The target is an effective electron mass of 1.94 mₑ for ZrO2 (P2_1/c), with a tolerance of 0.04 mₑ. Runs with PBEsol in Quantum ESPRESSO are made at different values of the biaxial strain in the (001) plane until it is met. Runs can be carried out at -4.5, -3, -1.5 and 0 %, and at no other setting.

The first setting tried is 0 %. It gives 1.40 mₑ.

The opening run, at an outermost setting, returned a value below the target. All remaining candidates lie on one side of it. The search continues with −3 %, which gives 1.93 mₑ. The run at −3 % meets the target with a value of 1.93 mₑ. This required two runs in total.